Calculations with PBE in GPAW with local orbitals locate the biaxial strain in its plane that brings the ionisation energy of Ge2Bi3SbTe8 (single layer) to 4.71 eV, within 0.03 eV. All structures are those obtained by prior relaxation with PBEsol. The computed data cover only the settings -3, -1.5, 0, +1.5 and +3 %.

The search starts at 0 %, with 4.83 eV.
As the value is too high and the trend unknown, a second run at -3 % yields 4.48 eV.
By a straight line through the two latest runs, the target lies at about -1.0 %, so -1.5 % is next, giving 4.73 eV.
As this lies within the tolerance, no further runs are needed. The search took three runs.